The question is which biaxial strain in the (010) plane gives Si3Ge3N8 (Pm) a minimum direct gap of 2.98 eV, within 0.03 eV. Runs at several settings with PBEsol in Quantum ESPRESSO answer it. For reference, the available settings are -0.8, 0, +0.8 and +1.6 %, and no others.

A first run is made at 0 %. The result is 3.36 eV. Since the result is too high and the direction is not yet known, the next run is at -0.8 %. It yields 3.51 eV.

A straight line through the last two runs reaches the target at about +2.03 %. The nearest available setting is +1.6 %, which gives 2.98 eV. This lies within the tolerance, so the search ends after three runs.

Each run mentioned above is listed here, from first to last.

| strain (%) | minimum direct gap (eV) |
|---|---|
| 0 | 3.36 |
| -0.8 | 3.51 |
| 1.6 | 2.98 |